## Screening films with (001) faces that contain nickel by maximum atomic spin moment

Among 12 films with (001) faces that contain nickel, which one reaches a maximum atomic spin moment of 3.049 μB, to within 0.090 μB? Candidates are calculated one by one with r2SCAN in VASP 6.6.1. Structural relaxation was done beforehand with PBEsol.

Below, the candidates are listed with their density of states near the Fermi level, taken from earlier calculations.

\begin{tabular}{lrrr}
\hline
candidate & crystal structure & film & DOS within 0.2 eV of the Fermi level (states/eV per atom) \\
\hline
FeNi(001) & – & 9 Å, Fe at the surface & 0.61 \\
NiCu(001) & C2/m & 4.2 Å & 0.90 \\
Co3Ni2Pt(001) & – & 10 Å, Co at the surface & 0.90 \\
NiPd(001) & C2/m & 13.0 Å & 0.98 \\
Ni(001) & fcc & 12.1 Å & 1.26 \\
Co2NiCu2(001) & Immm & 18.6 Å & 0.82 \\
FeCo2Ni2Pt(001) & – & 10 Å, Fe at the surface & 0.85 \\
Co2Ni2CuPt(001) & – & 10 Å, Cu at the surface & 0.77 \\
Co4Ni(001) & Immm & 12.2 Å & 0.91 \\
Ni5Pd(001) & P2/m & 6.1 Å & 1.05 \\
Ni2PdPt(001) & – & 9 Å, Pt at the surface & 0.82 \\
Co3Ni2(001) & C2/m & 3.9 Å & 1.15 \\
\hline
\end{tabular}

Earlier results for films with (001) faces that contain nickel show that those with a higher density of states near the Fermi level mostly have a smaller maximum atomic spin moment. This guides the choice of the next candidate. I start with Ni(001), which gives 0.802 μB. The value falls short, so I move to Co2NiCu2(001), where the density of states near the Fermi level is lower (0.82 states/eV per atom). It gives 2.048 μB. Below target. The next choice is FeNi(001), with a lower density of states near the Fermi level of 0.61 states/eV per atom, giving 3.080 μB. So this is the crystal that fits the target of 3.049 μB. The search ends after three runs.